The aim was to find the shear strain between [1-100] and [11-20] that brings the band gap of SiC (P6_3mc) to 2.302 eV, within 0.020 eV. The calculations used MS2 in GPAW. The calculations used structures that had previously been relaxed with HSE06. No setting other than 0, +1.5, +3 and +4.5 % is accessible to the calculations.

A first calculation at 0 % yielded 2.553 eV.
Starting at the limit of the range, the first run gave too high a value. The remaining settings all lie on one side of it. Of these, +1.5 % comes next. Its run gives 2.433 eV.
From the last two runs, a linear estimate puts the target at about +3.1 %. The run at the nearest setting, +3 %, yielded 2.305 eV.
This lies within the tolerance of the target value. No further runs are needed.